To find the biaxial strain in the (001) plane at which the volume per atom of ScN (rock salt) comes to 10.96 Å³ within 0.03 Å³, we ran PBEsol calculations in Quantum ESPRESSO. Only the settings -3, -2, -1 and 0 % were available for the runs.

A first run was made at 0 % and gave 11.13 Å³.

Because stretching a crystal usually gives it more volume and the last result was too high, the next setting followed directly: -1 %. Its run gave 10.96 Å³. It lay within the tolerance, and the search stopped there.